## AlCl3 (C2/m): biaxial strain in the (001) plane required for a target in-plane stress

The aim is the biaxial strain in the (001) plane that brings the in-plane stress of AlCl3 (C2/m) to 0.8 GPa, within 0.2 GPa. Calculations with PBE+D3(BJ) in Quantum ESPRESSO answer this. Calculations are available only at -2, -1, +1 and +2 %.

At +2 %, the first run yields 1.8 GPa. As more stretching needs more tensile stress and the result so far is too high, the search moves to +1 %, giving 0.9 GPa. This meets the target within tolerance, which ends the search.